We want to find, among 13 crystals that contain molybdenum, one whose volume per atom is 19.327 Å³ to within 0.200 Å³. Each candidate is calculated in turn with PBE+D3(BJ) in VASP.

Below we list the mean atomic mass of all candidates, which is already known.

| candidate | mean atomic mass (u) |
|---|---|
| Nb3MoTe3Se2S3 (Pm) | 84.3 |
| WMoTe4 (P2_1/m) | 131.7 |
| Mo3Se4 (R-3m) | 86.2 |
| WMo2S6 (P3m1) | 63.1 |
| VMoSe4 (P-6m2) | 77.1 |
| NbWMo2Se8 (P-6m2) | 91.7 |
| WMoSe3S (Pmn2_1) | 91.5 |
| W2Mo2TeSe7 (Pm) | 103.3 |
| Mo4TeSe6S (Pm) | 84.8 |
| TaMoSe4 (P-6m2) | 98.8 |
| W2MoSeS5 (Cm) | 78.1 |
| TiMoTe2S2 (P-6m2) | 77.2 |
| VMoS4 (Pmmn) | 45.9 |

For crystals that contain molybdenum, a higher mean atomic mass mostly goes with a larger volume per atom, as earlier results show. We use this to choose among the candidates.

The first candidate is TiMoTe2S2, and its volume per atom comes out as 20.728 Å³. Being above the target, this points to a lower mean atomic mass, so we try WMo2S6 at 63.1 u. It yields 17.237 Å³. From a linear estimate based on the last two candidates, a mean atomic mass of about 71.5 u should meet the target. The nearest remaining crystal is VMoSe4, with 77.1 u, and its result is 19.483 Å³. It matches the target of 19.327 Å³, and the search stops with this crystal.